The task is to find the strain along [110] under uniaxial stress that brings the mean nearest-neighbour distance of ZrPtGe (half-Heusler) to 2.646 Å, within 0.001 Å. Calculations with PBEsol in Quantum ESPRESSO answer it. At present the workflow accepts just the settings -3, -2, -1 and 0 %.

We begin with a run at −3 %, which gives 2.629 Å. The result so far is too low. Since stretching a crystal usually moves its atoms apart, the search moves to −1 %, which gives 2.646 Å. This falls within the tolerance, which completes the search in two runs.